To find out at which strain along [100] under uniaxial stress the minimum direct gap of Si2GeSnO8 (Cmm2) equals 2.40 eV to within 0.01 eV, a series of RPBE+D3 calculations was run in GPAW 26.7.0. The geometries were not relaxed as part of these calculations, but had been relaxed beforehand with PBEsol. Only the settings 0, +1.2, +2.4 and +3.6 % were available for the runs.

A first run was made at 0 % and gave 2.55 eV. Run one used an end setting and came out too high. That leaves settings on one side only. Next is +2.4 %, which gives 2.40 eV. This is close enough to the target of 2.40 eV, so the search ended after two runs.